## Finding a crystal with a target mean nearest-neighbour distance among crystals that contain silicon

We search 11 crystals that contain silicon for a mean nearest-neighbour distance of 2.597 Å, within 0.030 Å, and calculate the mean nearest-neighbour distance for one candidate at a time with r2SCAN in VASP.

Each candidate comes with a known mean atomic mass, listed in the table below.

| candidate | mean atomic mass (u) |
|---|---|
| Pt4Si3Ge (Pm) | 117 |
| Zr3Ru2MoSi3 (Amm2) | 73 |
| Si11C (C2) | 27 |
| NiPdSiGe (Pmm2) | 66 |
| MgSiO3 (R32) | 20 |
| HfTiSi4 (F222) | 56 |
| Pd2Si3Ge (Pn-3m) | 62 |
| ZrNbSi2 (Pmc2_1) | 60 |
| SiO2 (Cmcm) | 20 |
| CoNiSi3Ge (R3m) | 46 |
| NbWSi4 (I4_1/amd) | 65 |

Earlier results show a trend for crystals that contain silicon. When their mean atomic mass is higher, their mean nearest-neighbour distance is mostly larger as well, so I let this guide the choice.

The search opens with MgSiO3, which gives 1.836 Å.

Because the result is too low, we move to a higher mean atomic mass and choose Zr3Ru2MoSi3 (73 u). Its result is 2.580 Å.

The search stops here, after two runs, because this crystal meets the target closely enough.